We ask at which biaxial strain in its plane the film height of ZrHfSe6 (single layer) reaches 6.02 Å, within 0.01 Å, and answer with PET-OMAD-S calculations in UPET 0.3.1. Runs are available at 0, +1, +2 and +3 % and at no other setting.

A first calculation at 0 % gives 6.13 Å. With the first run at an end setting already too high, the search continues in the one direction left open. It tries +2 % and obtains 6.02 Å. The value is close enough to the target, so the search concludes after two runs.